### Which biaxial strain in the (001) plane gives CrWMo6N8 (Pm) the strain normal to the plane we want

Here's the question. At what biaxial strain in the (001) plane does the strain normal to the plane of CrWMo6N8 (Pm) reach 0.61 %, within 0.10 %? We answer it with LDA calculations in VASP. The choices are -2, -1, +1 and +2 %. Those are the only settings we can run.

At +1 %, the result is −0.54 %. That's our starting point. Right now we are too low. Here is the physics: a crystal that is stretched in a plane usually gets thinner across it. That points to −2 %. The result is 1.14 %. The straight line through the last two results reaches the target near −1.1 %. So next is −1 %, the closest we have. That gives 0.56 %. This one is within the tolerance. So we are finished. It took three runs.